Screening crystals of four elements for a given formation energy

Which of 14 crystals of four elements has a formation energy of -1.161 eV/atom, within 0.090 eV/atom? The formation energy is calculated with PBE in VASP 6.6.1, one candidate at a time. The following table gives the mean atomic mass of each candidate, known before the search.

```json
[
  {"candidate": "Dy7InCo4Ge12 (P4/m)", "mean atomic mass (u)": 98.3},
  {"candidate": "BaNi2AsP (P4mm)", "mean atomic mass (u)": 72.1},
  {"candidate": "ZrFe3Mo3Si6 (Cmm2)", "mean atomic mass (u)": 55.0},
  {"candidate": "Si3Ge3Pb2C2 (Imm2)", "mean atomic mass (u)": 74.1},
  {"candidate": "CsTlIBr (P4/mmm)", "mean atomic mass (u)": 136.0},
  {"candidate": "Zn6NiIr5B3 (Cmcm)", "mean atomic mass (u)": 96.3},
  {"candidate": "Mn3Ga2Co6Sb (P-3m1)", "mean atomic mass (u)": 65.0},
  {"candidate": "Ca3TaBiO7 (I4mm)", "mean atomic mass (u)": 51.8},
  {"candidate": "Cs2NaAgF6 (I4/mmm)", "mean atomic mass (u)": 51.1},
  {"candidate": "MnIrRuSn7 (Fmm2)", "mean atomic mass (u)": 117.9},
  {"candidate": "Fe2BiSbO6 (Cm)", "mean atomic mass (u)": 53.8},
  {"candidate": "AlGa3Sb3As (Amm2)", "mean atomic mass (u)": 84.5},
  {"candidate": "GdV2BiO8 (I-4m2)", "mean atomic mass (u)": 49.7},
  {"candidate": "TaSn2BiO6 (Pmm2)", "mean atomic mass (u)": 72.3}
]
```

Previous results on crystals of four elements indicate that the formation energy is mostly higher when the mean atomic mass is higher. This trend directs the search.

First, Cs2NaAgF6 is calculated. Result: -2.134 eV/atom. The result falls short of the target. Next comes AlGa3Sb3As, whose mean atomic mass is higher at 84.5 u. Result: -0.199 eV/atom. Linear estimate from the last two results: a mean atomic mass of about 67.9 u. The closest remaining candidate is Mn3Ga2Co6Sb, at 65.0 u. Result: -0.197 eV/atom. The result for Mn3Ga2Co6Sb moved away from the target, against the rule of thumb. The mean atomic mass alone does not decide the outcome. The search continues. Since the value is above the target, the search moves to a lower mean atomic mass. Ca3TaBiO7, at 51.8 u, yields -2.365 eV/atom. The last two results define a straight line that reaches the target at a mean atomic mass of about 59.1 u. The next candidate, ZrFe3Mo3Si6 (55.0 u), gives -0.344 eV/atom. Since the value is above the target, the search moves to a lower mean atomic mass. Fe2BiSbO6, at 53.8 u, yields -1.198 eV/atom. This crystal is the one sought, and the search stops after six runs.